We want to know at which strain along [100] under uniaxial stress the transverse strain of InBi (Immm) comes to -0.360 %, allowing a deviation of 0.030 %. Calculations with MACE-MPA-0 in MACE give the answer. You may choose only among -1, -0.5, +0.5 and +1 %, since no other settings can be run.

A first calculation at -1 % yields 0.357 %. To correct a value that is too high, we use the fact that a crystal that is stretched in one direction usually shrinks across it. This leads to -0.5 %, and the run gives 0.176 %. A straight line through the last two runs reaches the target at about +0.98 %. The nearest available setting is +1 %, which gives -0.341 %. With this result close enough to -0.360 %, the search ends after three runs.